Search among 10 crystals of three elements for a minimum direct gap of 1.4 eV within 0.2 eV, calculating one candidate at a time with PBE+D3(BJ) in GPAW 26.7.0. The input structures are PBEsol relaxed structures.

Mean atomic mass is known for all candidates and listed here:

```
candidate        mean atomic mass (u)
Si2N2O (Cmc2_1)                  20.0
NaCu3O2 (R-3m)                   40.9
AlNO4 (P3_221)                   17.5
Zn2GeO4 (I-42d)                  38.2
SrSb2O6 (P-31m)                  47.5
Cd2SeS (P-4m2)                   84.0
NaCdP (P6_3mc)                   55.5
Si2GeN4 (Cc)                     26.4
Sr2MgH6 (P-3m1)                  22.8
Ga3AsP2 (P3m1)                   57.7
```

Earlier results for crystals of three elements show that those with a higher mean atomic mass mostly have a smaller minimum direct gap. This guides the choice. The first candidate, Sr2MgH6, gives 3.2 eV. To bring the result down, NaCu3O2 was tried, having a higher mean atomic mass of 40.9 u. It gives 1.3 eV. That meets the target. The search ends with this crystal after two runs.